# A wanted band gap for ZrSe2 (CdI2 type): finding the right number of layers

The task is to find the number of layers at which ZrSe2 (CdI2 type) has a band gap of 0.302 eV, within 0.008 eV. For this, calculations are made with rev-vdW-DF2 in Quantum ESPRESSO 7.5. The choice of settings is limited, since a run can be set up only at 1, 2, 3 and 4 layers.

The search is started at 4 layers, where 0.278 eV is obtained.

The search was started at an extreme setting, and the result came out too low. Only one direction is left open. With 3 layers, the next run yields 0.301 eV.

The result is close enough to the target, 0.302 eV, and no further runs are needed. In total, two runs were made.